## Which of the silver-doped crystals has the wanted change in volume per atom

Which of the 13 silver-doped crystals has a change in volume per atom of 1.63 %, within 0.20 %? We calculate the change in volume per atom of one candidate after another with SevenNet-l3i5 in SevenNet.

Earlier calculations provide the distance to the site's neighbours for each of the candidates, which we collect in the table below.

| candidate | crystal structure | defect | mean distance to neighbours (Å) |
|---|---|---|---|
| CuAsS | Pnma | Ag-doped, cell of 24 atoms | 2.5392 |
| LiCl | rock salt | Ag-doped, cell of 54 atoms | 2.7021 |
| GeO2 | P4_2/mnm | Ag-doped, −2% biaxial strain in the (001) plane, cell of 24 atoms | 2.0351 |
| Al4CuPt | P4/mmm | Ag-doped, cell of 24 atoms | 2.6870 |
| Bi | R-3m | Ag-doped, cell of 32 atoms | 3.1591 |
| Li3Au | Fm-3m | Ag-doped, cell of 32 atoms | 2.7518 |
| AlCuIr | Pmmm | Ag-doped, cell of 24 atoms | 2.8914 |
| Al2NiO4 | spinel | Ag-doped, cell of 28 atoms | 2.1021 |
| MgIn2S4 | spinel | Ag-doped, cell of 28 atoms | 2.5425 |
| ZnPd6Pb | P4/mmm | Ag-doped, cell of 32 atoms | 2.8503 |
| MnAu2 | I4/mmm | Ag-doped, cell of 27 atoms | 2.8911 |
| CoSi | CsCl type | Ag-doped, cell of 32 atoms | 2.6020 |
| CoNi3Si8 | Cmmm | Ag-doped, cell of 24 atoms | 2.5968 |

For silver-doped crystals, earlier results indicate that the distance to the site's neighbours and the change in volume per atom mostly move in opposite directions, with a larger distance to the site's neighbours going with a smaller change in volume per atom. We let this guide the search.

1. For the first candidate, Ag-doped LiCl, the calculation gives 1.33 %.
2. The result is too low, so we pick Ag-doped Al4CuPt, which has a smaller distance to the site's neighbours of 2.6870 Å. Its calculation gives 1.58 %.

The search is thus finished after two runs, since this crystal is the one we set out to find.